We want the biaxial strain in the (0001) plane at which the density of TaWS4 (P-6m2) reaches 7.0 g/cm³, within 0.1 g/cm³, and we find it with rev-vdW-DF2 calculations in CP2K. We can only run calculations at -2, -1, 0, +1 and +2 %, so those are the settings we have to work with.

The first run, at 0 %, gives 7.3 g/cm³. Right now we are too high. Here the physics helps: stretching a crystal usually lowers its density. That points us to +2 %, which gives 7.0 g/cm³. This one lands close enough to 7.0 g/cm³, inside the tolerance, and the search ends.